## Search over biaxial strain in the (0001) plane for a target density in Mn2FeTe3 (R-3c)

The task was to find the biaxial strain in the (0001) plane at which the density of Mn2FeTe3 (R-3c) reached 7.577 g/cm³, within 0.040 g/cm³. This was determined with PBEsol calculations in VASP 6.6.1. Runs were possible only at -3, -1.5, 0, +1.5 and +3 %.

The search started at 0 %, which gave 7.999 g/cm³.

The last result was too high. The next setting, +1.5 %, was chosen on the side indicated by the fact that stretching a crystal usually lowers its density. It gave 7.773 g/cm³.

A linear estimate from the last two results put the target at about +2.8 %. The run was made at +3 %, the closest setting, and gave 7.589 g/cm³.

The result met the target of 7.577 g/cm³ within the tolerance, so no further runs were made.